A series of PBE calculations in VASP was undertaken to establish the pressure at which the change in volume per atom of FeNi5 (P-3m1) lies within 0.200 % of -3.231 %. Runs are possible at 2, 4, 6 and 8 GPa and at no other settings.

The initial run was made at 4 GPa and produced -1.954 %. The result lies above the target. Since one run alone does not indicate the direction of change, a further calculation was performed at 6 GPa. It gave -2.859 %. As the last step did not go far enough, though in the right direction, the next setting was 8 GPa. It produced -3.717 %. The available settings do not permit a result within the tolerance. The results for 6 GPa and 8 GPa, which are adjacent, bracket the target of -3.231 % without either falling inside the tolerance. The setting 6 GPa comes nearest, with -2.859 %, and linear interpolation gives an estimate of about 6.9 GPa for the target.

The table below gives the complete record of runs, arranged in the order in which they were made.

| pressure (GPa) | change in volume (%) |
|---|---|
| 4 | -1.954 |
| 6 | -2.859 |
| 8 | -3.717 |